Identifying a crystal with a target minimum direct gap among crystals of two elements

We sought, among 12 crystals of two elements, a crystal with a minimum direct gap of 6.1 eV to within 0.1 eV. Candidates were calculated one after another with PW91 using VASP. Prior to these calculations, the geometries were relaxed with PBEsol. For all candidates, the mean atomic mass is known in advance, as listed below.

```
candidate           mean atomic mass (u)
Si5Ge3 (P3m1)                      44.79
SiO2 (P3_221)                      20.03
TiO2 (I4_1/amd)                    26.62
HfO2 (Pca2_1)                      70.16
TiO2 (P4_2/mnm)                    26.62
Si3N4 (P31c)                       20.04
Sc2O3 (C2/m)                       27.58
LiC (Immm)                          9.48
Ge3N4 (P31c)                       39.13
Si3Ge (R3m)                        39.22
SiGe (zinc blende)                 50.36
Ge3N4 (P6_3/m)                     39.13
```

The choice of candidates was guided by earlier results for crystals of two elements, in which a higher mean atomic mass mostly goes with a smaller minimum direct gap.

The first candidate, TiO2 (I4_1/amd), gives a minimum direct gap of 2.5 eV. As the result falls short of the target, we turned to a crystal with a lower mean atomic mass, namely SiO2 (20.03 u), which yields 6.1 eV. This crystal thus satisfies the target of 6.1 eV within the tolerance and is the one sought.